The question here is at which pressure the lattice parameter c of ZrNb5N6 (Cmmm) reaches 4.4315 Å, to within 0.0030 Å. We answer it with PBE calculations in Quantum ESPRESSO. Only a fixed set of settings is available for the runs, namely 0, 3, 6, 9 and 12 GPa.

At 0 GPa, the starting point, the calculation yields 4.4610 Å.

The result so far is too high. Since pressure usually shortens the lattice parameters, the next setting should lie on the side that corrects this, so we ran 6 GPa, which gave 4.4325 Å. This result meets the target within the tolerance, so we stopped the search at this point.